The goal is a crystal with a volume per atom of 12.62 Å³, within 0.20 Å³. The candidates are 8 crystals that contain indium. We compute them one after another with rSCAN in VASP 6.6.1. The mean atomic mass is already known for every candidate, as listed below.

| candidate | structure | mean atomic mass (u) |
|---|---|---|
| GaInCu2O4 | P-3m1 | 46.95 |
| InAlN2 | Pmn2_1 | 42.45 |
| GaInN2 | P-4m2 | 53.14 |
| Rb2InAgF6 | Fm-3m | 50.76 |
| Mg2In2CdSiO8 | Cm | 39.05 |
| ScAlInN3 | Imm2 | 38.13 |
| InSi | I-4m2 | 71.45 |
| InN | zinc blende | 64.41 |

In earlier results for crystals that contain indium, a higher mean atomic mass usually accompanies a larger volume per atom. Candidates are chosen with this in mind.

The search begins with GaInN2. Its volume per atom is 13.35 Å³. Since the value is above the target, we try Rb2InAgF6, with a lower mean atomic mass of 50.76 u. This gives 17.61 Å³. Against the rule of thumb, Rb2InAgF6 increases the distance to the target. The mean atomic mass is thus not all that counts. Since the value is above the target, we try ScAlInN3, with a lower mean atomic mass of 38.13 u. This gives 10.82 Å³. Fitting a straight line to the last two results gives a mean atomic mass of about 41.48 u. Of the candidates left, InAlN2 lies closest with 42.45 u. The calculation returns 12.70 Å³. The target, 12.62 Å³, is thus met by this crystal. In total the search took four runs.